Which of the crystals of space group Pm-3m has the wanted density

Which of 10 crystals of space group Pm-3m has a density of 11.3 g/cm³, within 0.3 g/cm³? The density is calculated for one candidate at a time with PBE in VASP 6.6.1. Known beforehand is the mean atomic mass of every candidate:

```
candidate,mean atomic mass (u)
Au3PtSn,180.94
Ho3RuP,125.37
Ta4N3,109.40
BeAl6,24.41
Re2C3,81.69
Si6C,25.79
Lu4Pd,161.26
Lu3PbF,150.22
In3WTe,131.18
Ti2B3,25.63
```

Earlier results on crystals of space group Pm-3m give a trend. Where the mean atomic mass is higher, the density is mostly higher. The choice of candidate follows it.

First comes Ti2B3, with a density of 3.5 g/cm³. That is too low. The next candidate has a higher mean atomic mass. It is In3WTe, at 131.18 u, and it gives 6.9 g/cm³. This is below the target. A candidate with a higher mean atomic mass is needed, and Au3PtSn (180.94 u) is chosen. It gives 11.4 g/cm³. This is the crystal sought. The search took three runs.